Using MGGAC in VASP 6.6.1, we will search for the share of Co replaced by Ni at which the maximum atomic spin moment of MnAlCo2 (Heusler) comes to 3.109 μB, allowing a deviation of 0.005 μB. One detail to keep in mind is that the crystal structures were relaxed with PBEsol before these calculations were made. For this question, the allowed settings are 0, 6.25, 12.5 and 25 %. A run at any other setting is not possible.

The first calculation, at 0 %, gives 3.032 μB. The first run already used a setting at the end of the range, and its value came out too low. That leaves only the settings on one side of it, so the next run uses 12.5 %. It gives 3.123 μB.

Because the target sits between the values at 0 % and 12.5 %, the next setting is 6.25 %, which yields 3.097 μB. Neighbouring settings 6.25 % and 12.5 % bracket the target of 3.109 μB, yet neither comes within the tolerance, so no setting works here. Of the two, 6.25 % comes closest, giving 3.097 μB. Drawing a straight line between the two results, we would reach the target at about 9.1 %.